A crystal with a minimum direct gap of 1.59 eV within 0.03 eV is sought among 12 sheets that contain molybdenum. The calculations, performed one candidate at a time, employ r2SCAN+D3(BJ) in the unnamed plane-wave code.

Earlier calculations provide the mean nearest-neighbour distance for every candidate, as summarised in the following table.

| candidate | form | mean nearest-neighbour distance (Å) |
|---|---|---|
| WMoO4 | 5 layers | 2.02 |
| W2Mo3Se7S3 | 2 layers | 2.47 |
| MoS2 | 2 layers | 2.40 |
| WMoTe4 | 4 layers | 2.72 |
| MoTeS | single layer | 2.52 |
| CdMoTeO6 | single layer | 1.86 |
| Mo5Te2Se8 | single layer | 2.55 |
| NbReMoS6 | single layer | 2.40 |
| WMoSe3S | 3 layers | 2.47 |
| MoSeS | 3 layers | 2.44 |
| Mo3TeSeS4 | 3 layers | 2.44 |
| WMo2S6 | single layer | 2.40 |

As earlier results for sheets that contain molybdenum show, candidates whose mean nearest-neighbour distance is larger usually have a minimum direct gap that is smaller. The search is steered by this trend.

Calculation of the minimum direct gap of WMoO4, the first candidate, gives 1.63 eV.

The result being too high, the search proceeds to MoS2, whose mean nearest-neighbour distance of 2.40 Å is larger. It returns 1.78 eV.

The result for MoS2 moved away from the target, contrary to the rule of thumb, indicating that the mean nearest-neighbour distance is not the only factor. The search continues. With the result too high, W2Mo3Se7S3 is selected for its larger mean nearest-neighbour distance (2.47 Å). Its calculated value is 1.48 eV.

The result being too low, the search proceeds to MoSeS, whose mean nearest-neighbour distance of 2.44 Å is smaller. It returns 1.61 eV.

With this result, the desired crystal has been found after four runs in total.